**A crystal with a chosen band gap among crystals of space group Imm2**

Aim: find which of 13 crystals of space group Imm2 has a band gap of 0.36 eV, within 0.08 eV. The band gap is calculated with PBEsol in GPAW 26.7.0, one candidate at a time. Table: mean nearest-neighbour distance for each candidate, from earlier calculations.

| candidate | mean nearest-neighbour distance (Å) |
|---|---|
| CdHg2Te3 | 2.81 |
| YScAl2O6 | 1.94 |
| YScInN3 | 2.28 |
| GeBi2Te2S2 | 2.66 |
| Cs3KAg4O4 | 2.31 |
| HfTiSn2O8 | 2.00 |
| SiGeSn | 2.48 |
| Ge5Sn | 2.49 |
| SiGe4 | 2.43 |
| CsK3Ag4O4 | 2.26 |
| Nb2GeS | 2.52 |
| AlCo2Cu2 | 2.47 |
| Mg3TeSeS | 2.56 |

Earlier results for crystals of space group Imm2 show a trend. Those with a larger mean nearest-neighbour distance mostly have a smaller band gap. This guides the choice of candidates.

1. Start with SiGeSn. The run gives 0.00 eV.
2. The last result is too low, so the search moves to a smaller mean nearest-neighbour distance. SiGe4 (2.43 Å) gives 0.34 eV.

It matches 0.36 eV within the tolerance. The search ends with this crystal.